Crystals of space group Cm that contain sulfur screened for a target density

Calculations with PBEsol (GPAW) were run on one candidate after the other to find which of 11 crystals of space group Cm that contain sulfur has a density of 5.053 g/cm³, with a tolerance of 0.100 g/cm³.

Each candidate's mean atomic mass, known before the search, is shown below.

| candidate | mean atomic mass (u) |
|---|---|
| ZnCd4SeS4 | 72.2 |
| GaCuHg2Se3S | 100.4 |
| Zn3HgTeS3 | 77.6 |
| Zn2SeS | 60.4 |
| Ge4TeSe2S5 | 61.4 |
| Cd2SeS | 84.0 |
| Hf3TeSe4S | 112.3 |
| AlGaIn2S6 | 51.9 |
| Hf2Sn2SeS7 | 74.8 |
| Hg2SeS | 128.1 |
| NaLiY2S4 | 42.0 |

Earlier results for crystals of space group Cm that contain sulfur show that those with a higher mean atomic mass mostly have a higher density. This trend guided the choice of candidates.

The search opens with NaLiY2S4, whose density comes out at 3.362 g/cm³. Since the value falls short, a candidate with a higher mean atomic mass comes next. That is ZnCd4SeS4 (72.2 u), which gives 4.992 g/cm³. This matches 5.053 g/cm³ within the tolerance, and the search ends with this crystal.